**Looking through crystals that contain selenium for a set value of band gap**

Among 15 crystals that contain selenium, we look for one with a band gap of 2.0 eV, to within 0.1 eV. Each candidate is calculated in turn, with HSE06@PBE in GPAW. For the structures, we relied on a prior relaxation with PBEsol.

For each candidate we already know the mean atomic mass, shown in the table below.

| candidate | mean atomic mass (u) |
|---|---|
| NaAsSe2 (R-3m) | 64 |
| ZnCd2SeS2 (P3m1) | 72 |
| Li2H2SeO5 (P2_1) | 17 |
| Cd5PbTeSe2S3 (Cm) | 96 |
| Cd8Te6SeS (F-43m) | 111 |
| Pb3Se2S (I4/mmm) | 135 |
| ZnBe2CdTe3Se (Cm) | 82 |
| Li4TeSeO8 (Amm2) | 26 |
| Cd7HgSe8 (Cm) | 101 |
| CsNaMgSe2 (P-4m2) | 68 |
| MgZnCd2Se4 (Amm2) | 79 |
| Ca4TeSe3 (Cm) | 66 |
| MgZn2CdSe4 (P3m1) | 73 |
| NaAgB2Se4 (I422) | 59 |
| Zn2SeS (Pmn2_1) | 60 |

The choice is guided by earlier results for crystals that contain selenium, in which those with a higher mean atomic mass mostly have a smaller band gap. We begin with Cd8Te6SeS, which gives 1.3 eV. Too low, so we move to a lower mean atomic mass and try Cd7HgSe8 (101 u), which gives 1.2 eV. Contrary to the tendency, the result for Cd7HgSe8 moves away from the target. Other factors besides the mean atomic mass matter, and we go on. Since the result is below the target, we pick MgZnCd2Se4, with a lower mean atomic mass of 79 u. Result: 2.0 eV. Close enough to 2.0 eV. This crystal is the one we were after.